Calculations with PBE in VASP are used to answer one question: at which strain along [110] under uniaxial stress does CsSnBr3 (cubic perovskite) reach a volume per atom of 41.397 Å³, within 0.020 Å³? Runs can only be made at -2, -1, 0, +1 and +2 %.

We start at 0 %. The result is 41.285 Å³. Here the result is too low. Since stretching a crystal usually gives it more volume, we can tell where to look rather than guess. The next run uses +1 %, and it yields 41.401 Å³. That value is near enough to the target, so we stop after two runs.